Locating the pressure at which Sr3ZrHfTiO9 (Amm2) attains a prescribed lattice parameter b

The question here is at which pressure the lattice parameter b of Sr3ZrHfTiO9 (Amm2) reaches 5.78 Å, within 0.01 Å, and calculations with PET-OMat-S in UPET 0.3.1 are used to answer it. The calculations, however, can be carried out only at the settings 0, 3, 6 and 12 GPa, and the answer must therefore be sought among these values.

At 6 GPa, the starting point, the result is 5.71 Å.

It is known that pressure usually shortens the lattice parameters. With the current value too low, this fixes the side on which the search must continue, and the run with 0 GPa returned 5.78 Å. The value is within the tolerance, so the search stops at this point.